For AlGa2N3 (Immm), the aim is a minimum direct gap of 1.352 eV, within 0.007 eV. The strain along [100] under uniaxial stress is varied, and each setting is calculated with LDA in CP2K. Calculations are available only at -3, -2, -1 and 0 %.

The first setting tried is 0 %. It gives 1.251 eV. The opening run, at an outermost setting, returned a value below the target. All remaining candidates lie on one side of it. The search continues with -2 %, which gives 1.353 eV. With this value the target is reached within the tolerance. The search is complete.